The question to be answered is at which pressure the lattice parameter c of Ti3GeC2 (P6_3/mmc) reaches 17.59 Å, within 0.01 Å. It is answered by calculations with r2SCAN+D3(BJ) in the unnamed plane-wave code. Only a limited set of settings is available for the calculations, namely 0, 1.5, 3 and 4.5 GPa.

A starting value of 17.72 Å is obtained at 0 GPa.

The next setting is fixed by the observation that pressure usually shortens the lattice parameters. As the present value is too high, the run is made at 3 GPa. It gives 17.63 Å.

A straight line through the last two runs reaches the target at about 4.3 GPa. The nearest available setting is 4.5 GPa, which gives 17.59 Å.

The result agrees with the target within the tolerance, so the search is stopped after three runs.